The aim is to determine the biaxial strain in the (010) plane for which ZnSiN2 (Pna2_1) attains a minimum direct gap of 3.19 eV, within a tolerance of 0.02 eV. The calculations are carried out in VASP 6.6.1 with PBE. Calculations are available only at the following settings: -2, -1, 0, +1 and +2 %.

The initial setting is 0 %, and the corresponding result is 3.49 eV.

As the result exceeds the target and the direction of change is not yet known, a further run follows at +2 %, giving 3.20 eV. This lies within the tolerance around the target of 3.19 eV, and the search ends after two runs.